### Finding the biaxial strain in the (010) plane that gives TiCl2F2 (Cmmm) a target band gap

Which biaxial strain in the (010) plane brings the band gap of TiCl2F2 (Cmmm) to 1.063 eV, within 0.005 eV? The answer is sought with LDA in GPAW 26.7.0. The geometries come from an earlier relaxation with r2SCAN+D3(BJ). Calculations are available only at the following settings: -1, -0.5, 0, +0.5 and +1 %.

Starting at 0 %, the run gives 1.023 eV. The value is below the target, but the direction is not yet known, so we try +1 %. This gives 1.078 eV. From the last two runs, a linear estimate gives about +0.73 %. The closest available setting, +0.5 %, yields 1.051 eV. No setting meets the tolerance. The target of 1.063 eV lies between the results for the neighbouring settings +0.5 % and +1 %, but neither is close enough. The nearer one is +0.5 %, with 1.051 eV. A straight line between the two results reaches the target at about +0.72 %.